Which of 11 point defects in crystals that contain bismuth has a substitution energy of -3.79 eV, within 0.20 eV? The substitution energy is calculated for one candidate at a time with PBEsol in the unnamed code.

The following values of change in volume per atom come from earlier calculations on the candidates.

| candidate | crystal structure | defect | change in volume (%) |
|---|---|---|---|
| Th2Sn3Bi3 | R-3m | Al-doped, cell of 32 atoms | -0.66 |
| SrBi2O6 | P-31m | Ti-doped, cell of 27 atoms | -2.44 |
| Bi2SeO2 | I4/mmm | Ta-doped, cell of 25 atoms | 3.74 |
| La2BiO2 | I4/mmm | Sn-doped, cell of 25 atoms | 0.27 |
| ScFeBi2O6 | R3 | Mn-doped, cell of 40 atoms | -0.21 |
| Ag3BiTe4 | C2/m | Sb-doped, cell of 24 atoms | -0.47 |
| Pt2Bi3Sb | R-3 | Pb-doped, cell of 24 atoms | 0.68 |
| Pt2Bi2O7 | Fd-3m | Cr-doped, cell of 44 atoms | -1.11 |
| Th5Bi3 | P6_3/mcm | Sr-doped, cell of 32 atoms | 0.12 |
| Y3BiO3 | C2/m | P-doped, cell of 28 atoms | 3.82 |
| Ti4Bi2O11 | C2/m | Zr-doped, cell of 34 atoms | 2.75 |

Earlier results for point defects in crystals that contain bismuth show that those with a larger change in volume per atom mostly have a higher substitution energy. This guides the choice of the next candidate. First, Ta-doped Bi2SeO2 is calculated. Its substitution energy is -1.78 eV. Since the value is too high, the search turns to a smaller change in volume per atom, choosing Zr-doped Ti4Bi2O11 (2.75 %). It gives -0.57 eV. This step, to Zr-doped Ti4Bi2O11, went against the rule of thumb and away from the target. The change in volume per atom is therefore not everything, and the search continues. To bring the value down, a crystal with a smaller change in volume per atom is chosen: Mn-doped ScFeBi2O6, at -0.21 %. It gives -0.96 eV. That is too high, so a crystal with a smaller change in volume per atom comes next: Ti-doped SrBi2O6, whose change in volume per atom is -2.44 %. It gives -4.62 eV. That is too low, so a crystal with a larger change in volume per atom comes next: Cr-doped Pt2Bi2O7, whose change in volume per atom is -1.11 %. It gives -3.66 eV. With this result the target is met, and the search among the crystals is complete.